Among 12 crystals of three elements, one with a maximum zone-centre phonon frequency without LO shift of 299 cm⁻¹ to within 30 cm⁻¹ was sought. Candidates were calculated one at a time with PBE in the unnamed plane-wave code. Earlier calculations provide the volume per atom of each candidate, as given in the table below.

```
candidate  structure  volume per atom (Å³)
Ti2HgC2         P4mm                17.206
VNi4Mo          C2/m                11.927
GePN3           Amm2                12.106
GaSbAs2        P-4m2                28.960
SrMn2O4       I4_1/a                12.702
Ga3Bi2P         Imm2                28.702
ZrWN2          P-3m1                11.170
BaZrTe3     P6_3/mmc                34.940
In4NiAg         I422                21.123
TaBC2            R3m                10.515
MgHfSi      P6_3/mmc                17.852
Al2MoO6     P4_2/mnm                 9.864
```

Since, for crystals of three elements, a larger volume per atom has mostly been found together with a lower maximum zone-centre phonon frequency without LO shift, this trend served as a guide for the choice.

1. The search opens with Ti2HgC2, whose maximum zone-centre phonon frequency without LO shift comes out at 595 cm⁻¹.
2. The value lies above the target. The search therefore moves to Ga3Bi2P, whose volume per atom of 28.702 Å³ is larger, and obtains 315 cm⁻¹.

The search thus ends with this crystal, which meets the target within the tolerance.